**Finding the pressure that sets the density of Mn3Si (Pm-3n)**

The density of Mn3Si (Pm-3n) should come to 7.327 g/cm³, give or take 0.010 g/cm³. We vary the pressure and compute the density with SevenNet-0 in SevenNet 0.13.0. The search is limited to 0, 2, 4, 6 and 8 GPa. Runs at other settings are not possible.

A first calculation at 4 GPa returns 7.400 g/cm³.

The value so far is too high. Since pressure raises the density, the next setting is 0 GPa. It gives 7.259 g/cm³.

A straight line through the last two points gives about 1.9 GPa. The nearest available setting is 2 GPa. It yields 7.333 g/cm³.

This is within the tolerance, so the search ends.